This section searches 10 crystals of space group Cmmm for a minimum direct gap of 2.10 eV ± 0.05 eV. Calculations use SCAN in VASP 6.6.1, one candidate at a time. Input structures: relaxed with PBEsol.

Each candidate is listed with its known mean atomic mass.

```
candidate	mean atomic mass (u)
Hf2GeSnO8	56
SiGe3O8	31
HfSn3O8	55
HfSnO4	60
SrLi2TaNbO7	41
TiSnO4	38
TiSiO4	23
SiGe2SnO8	35
TiGeO4	31
ZrGeO4	38
```

Trend used for selection, valid for crystals of space group Cmmm: a higher mean atomic mass usually goes with a larger minimum direct gap, according to earlier results. For TiGeO4, the first candidate, the calculation gives 1.70 eV. Since the value is below the target, TiSnO4 is chosen for its higher mean atomic mass (38 u). Result: 2.13 eV. The crystal sought has been found, after two runs.